Which of the 10 crystals that contain oxygen has an elastic constant C11 of 220.84 GPa, within 8.00 GPa? We calculate the elastic constant C11 of one candidate after another with SevenNet-l3i5 in SevenNet 0.13.0. Earlier calculations provide the formation energy for each of the candidates, which we collect in the table below.

```
candidate   structure  formation energy (eV/atom)
La3ScO          Pm-3m                     -1.1483
K3As5O9          P31m                     -1.4396
MgSc2O4           R3m                     -3.2034
NaBiTeO        P4/nmm                     -0.7904
SnSb2O6            R3                     -1.2327
ScSbO4            I-4                     -2.0734
MgPbSb4O12      P-31m                     -1.5700
HfSnO4        P-42_1m                     -2.5646
CaLaAlO4         I4mm                     -3.1923
CaHfO2F2          R3m                     -3.6025
```

Among crystals that contain oxygen, a higher formation energy has mostly gone together with a lower elastic constant C11 in earlier results. This trend, which we apply only within crystals that contain oxygen, guides our choice.

The first candidate is ScSbO4, whose elastic constant C11 comes out at 34.59 GPa. The result is too low, so we pick CaHfO2F2, which has a lower formation energy of -3.6025 eV/atom. Its calculation gives 213.96 GPa. This crystal satisfies the target of 220.84 GPa, which ends the search.